AlAs (zinc blende): adjusting biaxial strain in the (110) plane to reach a set density

At what biaxial strain in the (110) plane does AlAs (zinc blende) have a density of 3.86 g/cm³, within 0.01 g/cm³? GFN1-xTB runs in tblite are used to find out. At -1.6, -0.8, 0, +0.8 and +1.6 % a run is possible, and at no other setting.

Run one: -0.8 %, giving 3.93 g/cm³.

Current value: too high. It is known that stretching a crystal usually lowers its density. Accordingly, 0 % comes next and gives 3.90 g/cm³.

A straight line through the last two runs reaches the target near +1.07 %. The nearest available setting is +0.8 %, which gives 3.86 g/cm³.

That is within the tolerance of the target, so the search ends.